# Finding a crystal with a given density among crystals that contain phosphorus

Which of 14 crystals that contain phosphorus has a density of 3.7 g/cm³, within 0.1 g/cm³? We calculate the density for one candidate at a time, with MS2 in GPAW 26.7.0. We already know the mean atomic mass for each candidate:

| candidate | structure | mean atomic mass (u) |
|---|---|---|
| B2PN | R3m | 17 |
| In2AsP | P3m1 | 84 |
| AlSiP | P3m1 | 29 |
| AlGeP | P3m1 | 44 |
| AlInP2 | P-4m2 | 51 |
| BP | wurtzite | 21 |
| GaInAsP | Pmm2 | 73 |
| YP | rock salt | 60 |
| AlIn2P3 | I-4m2 | 58 |
| B2SbP | P-4m2 | 44 |
| MoP | WC type | 63 |
| B4Sb2AsP | I-42m | 49 |
| AlIn3As3P | P3m1 | 78 |
| Ga2AsP | P-4m2 | 61 |

Earlier data on crystals that contain phosphorus show a trend. Those with a higher mean atomic mass mostly also have a higher density. We let this trend guide the search.

First we calculate AlIn2P3. We get 4.1 g/cm³. Too high. AlInP2 has a lower mean atomic mass, 51 u. Its result is 3.7 g/cm³. That matches the target of 3.7 g/cm³, and we stop here after two runs.